### Finding the thickness of a film with (10-10) faces at which BP (wurtzite) reaches a target minimum direct gap

The question is at what thickness of a film with (10-10) faces the minimum direct gap of BP (wurtzite) equals 1.40 eV, give or take 0.02 eV. Each run is a PBEsol calculation in VASP. Keep in mind that runs are restricted to 8.3, 11, 13.8 and 16.5 Å.

A first run at 13.8 Å comes out at 1.32 eV. That falls short of the target. A second run at 16.5 Å should show the direction, and it gives 1.25 eV. The direction was wrong. A run on the other side, at 8.3 Å, gives 1.64 eV. The results at 8.3 Å and 13.8 Å lie on either side of the target. A run at 11 Å, between the two, gives 1.40 eV. Close enough to the target of 1.40 eV. The search ends after four runs.